Searching among crystals that contain cobalt for a crystal with a chosen net spin moment per atom

Calculations at the PBE level in GPAW are used here to find, one by one, which of 11 crystals that contain cobalt has a net spin moment per atom of 1.337 μB, within 0.050 μB. These results rest on structures relaxed earlier with PBEsol. Each candidate's density of states near the Fermi level, taken from earlier calculations, appears in the following table.

| candidate | structure | DOS within 0.2 eV of the Fermi level (states/eV per atom) |
|---|---|---|
| Ga3Co2Ir | P4/mmm | 0.4 |
| Co2Rh | I4/mcm | 1.2 |
| Fe6CoPt | P4/mmm | 0.6 |
| Al7Co | P-6m2 | 0.4 |
| CoCu | Pmm2 | 1.1 |
| Mn3Co3Sn2 | P4mm | 1.1 |
| CoRu | P4/nmm | 1.3 |
| NbCo | CsCl type | 0.8 |
| MnAl5Co2NiPt | Pm | 0.5 |
| Co2NiPd | Cmmm | 1.1 |
| KCoSe2 | C2/c | 0.7 |

Earlier results for crystals that contain cobalt show that those with a higher density of states near the Fermi level mostly have a larger net spin moment per atom. This guides the choice among the candidates.

The search begins with Co2NiPd, which gives 1.137 μB.

The value lies below the target. A candidate with a higher density of states near the Fermi level is needed. Co2Rh, at 1.2 states/eV per atom, gives 1.336 μB.

With this result the crystal that was looked for has been found.